We run Quantum ESPRESSO 7.5 with PBE on Ni3PdSi2Ge2 (Pm) and change the biaxial strain in the (001) plane until the mean nearest-neighbour distance lands on 2.371 Å, within 0.001 Å. The settings we can actually compute are -1, 0, +1 and +2 %, and that is the full list.

Running first at 0 %, we get 2.367 Å.

Right now we are too low. Here the physics helps: stretching a crystal usually moves its atoms apart. That points us to +1 %, which gives 2.371 Å.

Close enough: the result sits within the tolerance, so the search ends here.